Selecting a crystal by volume per atom among crystals of space group R3m

We seek, among 12 crystals of space group R3m, one whose volume per atom is 11.9 Å³ within 0.8 Å³, calculating the volume per atom of one candidate at a time with PET-OMat-S in UPET 0.3.1. The table gives the known mean atomic mass of each candidate.

| candidate | mean atomic mass (u) |
|---|---|
| GaMo2C | 68 |
| Zn3Cd2SeS4 | 63 |
| Ti3Co8Mo | 59 |
| GaIn4Sb2As3 | 100 |
| Ga6InSb4As3 | 89 |
| Si3Ge2PbC2 | 58 |
| CoCuAgSn | 87 |
| ZrSi4C5 | 26 |
| SnPbTeS | 121 |
| MgCd4Te2Se3 | 97 |
| Hg2AsCl | 128 |
| CaAl4As4Se | 53 |

The choice is guided by earlier results for crystals of space group R3m, in which those with a higher mean atomic mass mostly also have a larger volume per atom. First candidate: Si3Ge2PbC2, with a volume per atom of 16.9 Å³. Since the last result is too high, the next candidate has a lower mean atomic mass: CaAl4As4Se, at 53 u, giving 25.5 Å³. Result for CaAl4As4Se: further from the target, against expectation from mean atomic mass. The search continues nonetheless. Since the last result is too high, the next candidate has a lower mean atomic mass: ZrSi4C5, at 26 u, giving 11.6 Å³. The result matches the target 11.9 Å³, so this is the crystal looked for. The search stops after three runs.